The task is to find, among 9 crystals that contain lead, a crystal whose band gap is 0.473 eV to within 0.100 eV. I run PBE calculations in PySCF for one candidate after another. For the structures themselves I relied on a prior relaxation with PBEsol.

For every candidate I already know the mean atomic mass, as the following table shows.

```
candidate	mean atomic mass (u)
GePb5 (P3m1)	184.77
RbPbI2Br (P4/mmm)	125.27
CdPb3Se4 (R-3m)	131.24
CdPb3S4 (R-3m)	107.78
SrHf2PbO6 (Amm2)	74.78
CdPb3Te4 (R-3m)	155.55
SiPbBi2 (R3m)	163.31
ZrTiPb2O6 (R3m)	64.95
Sn3PbSe4 (Pm-3m)	109.90
```

Earlier results on crystals that contain lead link a higher mean atomic mass to a smaller band gap in most cases, and I rely on that when picking candidates.

First I calculate ZrTiPb2O6, which gives 2.613 eV. That is too high, so I turn to a crystal with a higher mean atomic mass: CdPb3Se4, whose mean atomic mass is 131.24 u. It gives 0.422 eV. This crystal meets the requirement, so no further candidates need to be checked.